Calculations with PBEsol in Quantum ESPRESSO are used to find the biaxial strain in the (0001) plane at which TiSiC2 (P3m1) has a mean nearest-neighbour distance of 1.9220 Å, to within 0.0010 Å. Calculations are available for -1.5, 0, +1.5 and +3 % only.

Starting at 0 %, a value of 1.9339 Å is obtained. It is known that stretching a crystal usually moves its atoms apart. As the current value is too high, -1.5 % is run next and gives 1.9217 Å. This is within the tolerance, and the search is ended. For exactly 1.9220 Å, interpolation between the runs suggests a setting of about -1.46 %.